## Search among crystals that contain sulfur for a set effective electron mass

The search covers 12 crystals that contain sulfur, and ends when a candidate with an effective electron mass of 0.175 mₑ, within 0.010 mₑ, is found. Each PBEsol calculation is done in SIESTA 5.4.2.

Each candidate's minimum direct gap is already known from earlier work and is given in the table below.

```
candidate,structure,minimum direct gap (eV)
Lu2ZnS4,spinel,0.450
GePb2Te2S,P3m1,0.499
LaPS4,I-4,1.850
Au2SeC2SN2,Pm,2.324
Sr2SnS4,Ama2,2.388
CdAg2SiS4,I-42m,1.202
BaNa4S2Br2,P4/mmm,2.217
Mg4TeSeS2,P-4m2,1.834
MgPb2SeS2,P-3m1,0.850
SrZr2PbS6,Pmm2,0.573
MgZn2Hg2S5,Imm2,1.149
CdSnTeS,P3m1,0.968
```

For crystals that contain sulfur, previous results suggest that the effective electron mass is mostly larger when the minimum direct gap is larger, and the candidates are chosen with this in mind.

The first calculation, for BaNa4S2Br2, gives an effective electron mass of 0.329 mₑ.

Too high, so Mg4TeSeS2 is chosen next for its smaller minimum direct gap of 1.834 eV. Its result is 0.234 mₑ.

The result exceeds the target, so a crystal with a smaller minimum direct gap is needed. CdAg2SiS4, with 1.202 eV, gives 0.179 mₑ.

This is the crystal that matches 0.175 mₑ, so the search finishes here.